## Search over biaxial strain in the (0001) plane for a target maximum zone-centre phonon frequency without LO shift in CdSiN2 (R3m)

The task is to find the biaxial strain in the (0001) plane at which the maximum zone-centre phonon frequency without LO shift of CdSiN2 (R3m) reaches 1084.0 cm⁻¹, within 1.0 cm⁻¹, using PET-MAD-S 1.6 calculations in UPET. The available settings were limited to -1, -0.5, 0, +0.5 and +1 %.

At 0 %, the first run yields 1071.6 cm⁻¹. The result lies below the target. To find out which way to move, the next run is made at +1 %, which gives 1061.0 cm⁻¹.

Drawing a straight line through the last two results puts the target at about -1.17 %. Of the available settings, -1 % is nearest, and it gives 1084.0 cm⁻¹. Here the target of 1084.0 cm⁻¹ is met within the tolerance, after three runs in total.